**Finding the right biaxial strain in its plane for a chosen work function in TiSnSe4 (single layer)**

For TiSnSe4 (single layer), the aim is a work function of 5.85 eV, within 0.01 eV. The question is what biaxial strain in its plane gets there, and PBE calculations in GPAW 26.7.0 answer it. Not every setting is open to calculation. Runs can be carried out at 0, +1, +2 and +4 % only.

At 0 %, the starting point, the result is 5.79 eV. With the first run at a limit of the range and its value too low, the remaining candidates all lie on one side. Trying +1 % next gives 5.85 eV. Close enough: the search is complete.